Calculations with GPAW 26.7.0 at the PBEsol level are applied to 15 films that contain silicon, one at a time, to find a crystal whose work function is 5.087 eV within 0.050 eV. As a starting point, the mean nearest-neighbour distance of every candidate is available from earlier calculations, and these values are given in the following table.

| candidate | crystal structure | film | mean nearest-neighbour distance (Å) |
|---|---|---|---|
| Fe2SiGe(010) | Pmn2_1 | 11.0 Å | 2.3478 |
| ZrTaSi4(110) | F222 | 6.4 Å | 2.5020 |
| HfTiSi2(100) | Pmn2_1 | 3.7 Å | 2.5153 |
| CaMgSi(11-20) | – | 9 Å, Mg at the surface | 2.7856 |
| MoSi2(001) | I4/mmm | 11.7 Å | 2.5453 |
| ZrTiSi4(010) | Amm2 | 7.2 Å | 2.4922 |
| TaWSi4(100) | C2/m | 16.0 Å | 2.5890 |
| CaSiGe(11-20) | R3m | 7.8 Å | 2.5908 |
| TaMoSi2Ge2(100) | C2/m | 12.2 Å | 2.6131 |
| TaSi2(001) | I4/mmm | 4.1 Å | 2.5127 |
| Ti2Ga3Si3(100) | – | 8 Å, Si at the surface | 2.6057 |
| TiSiGe(110) | F222 | 8.4 Å | 2.5280 |
| SiGeAs2O(010) | Cc | 9.5 Å | 1.9885 |
| NiIrSi4(11-20) | R-3m | 7.8 Å | 2.3604 |
| HfCo2Si(110) | P4/mmm | 7.9 Å | 2.4227 |

Earlier results for films that contain silicon point to a common trend: where the mean nearest-neighbour distance is larger, the work function is mostly smaller. This relation guided the choice of candidates.

Beginning with TaWSi4(100), one obtains a work function of 4.303 eV. Too low a result leads next to Fe2SiGe(010), whose mean nearest-neighbour distance of 2.3478 Å is smaller, and the calculation gives 4.815 eV. The value lies below the target, which points to a candidate whose mean nearest-neighbour distance is smaller. For SiGeAs2O(010), with 1.9885 Å, the result is 5.119 eV. The crystal thus satisfies the requirement, and the search concluded after three runs.